Question: at which biaxial strain in the (001) plane does the minimum direct gap of RbAgO (I4/mmm) reach 1.684 eV, within 0.004 eV? Calculations with revPBE+D3(BJ) in Quantum ESPRESSO answer it. The atomic positions and cells were relaxed with r2SCAN before this step. The calculations can be done at -1.5, -1, -0.5 and 0 % and at no other setting.

First run: 0 %, giving 1.598 eV. The first run used a setting at one end of the range. Its result was too low. Only settings on one side remain. The next run uses -1 % and gives 1.655 eV. A straight line through the last two runs reaches the target at about -1.51 %. The nearest available setting is -1.5 %. It gives 1.681 eV. The target was 1.684 eV. This result is within the tolerance, so the search ends.